In this example we have 11 films with (010) faces that contain nitrogen and want to find one whose ionisation energy is 5.530 eV, within 0.100 eV. The ionisation energy is calculated for one candidate at a time, using PBE in the unnamed code.

Before we start, it helps to look at what earlier calculations tell us. The following table gives the mean nearest-neighbour distance for each candidate.

```
candidate       crystal structure                     film  mean nearest-neighbour distance (Å)
In4As2PN(010)                  Cm                   10.3 Å                                2.385
ScAlGaN3(010)                C2/c                    9.3 Å                                2.039
Ga3InN4(010)                   Cm                    8.3 Å                                1.947
TaNO(010)                  P2_1/c                   10.1 Å                                1.991
YScInN3(010)                 Imm2                    4.7 Å                                2.256
TaAlN2O(010)                   Cc                    9.2 Å                                1.812
AlGa4InN6(010)                 Cm                   14.7 Å                                1.932
Y2Sc3AlN6(010)               C2/m                   14.6 Å                                2.167
AlGaB2N4(010)                   –  10 Å, Ga at the surface                                1.664
YSc2N3(010)                  C2/m                    9.9 Å                                2.149
Sc3Al2N5(010)                Immm                    4.4 Å                                2.090
```

Earlier work on films with (010) faces that contain nitrogen shows a trend that helps here, since a larger mean nearest-neighbour distance tends to come with a lower ionisation energy. Following this trend, we can pick the next candidate more sensibly. To get started, we calculate In4As2PN(010) and obtain 5.003 eV. That falls short of the target, so we move to a smaller mean nearest-neighbour distance and calculate YScInN3(010) (2.256 Å). The result is 3.840 eV. For YScInN3(010) the rule of thumb fails, since the value moved away from the target. We keep in mind that the mean nearest-neighbour distance is not all that counts and continue. Since the result is too low, the next candidate should have a smaller mean nearest-neighbour distance. AlGa4InN6(010), at 1.932 Å, gives 6.012 eV. A linear estimate from the last two results gives a mean nearest-neighbour distance of about 2.004 Å. The closest remaining candidate is TaNO(010), at 1.991 Å. The result is 3.245 eV. Estimate by straight line: mean nearest-neighbour distance ≈ 1.942 Å. Next Ga3InN4(010) (1.947 Å): 5.555 eV. With this result we have found the crystal we were after, and no further calculations are needed. In total, the search for 5.530 eV took five runs.